The question addressed here is which thickness of a film with (10-10) faces gives ZnSe (wurtzite) a minimum direct gap of 2.2 eV, with a tolerance of 0.1 eV. The answer is obtained from PBEsol calculations in Quantum ESPRESSO 7.5. Calculations are available only at the following settings: 3.4, 6.9, 10.3 and 13.8 Å.

The first run, at 10.3 Å, gives 1.7 eV. As the value is too low and its dependence on the setting is not yet known, the next run is made at 13.8 Å, with the result 1.6 eV.

The last step went in the wrong direction, so the next run is made on the other side, at 6.9 Å. It gives 1.8 eV. The direction of the last step was correct, though the target was not yet reached. A run at 3.4 Å, further along, yields 2.3 eV. This is sufficiently close to 2.2 eV, and the search concludes at this point.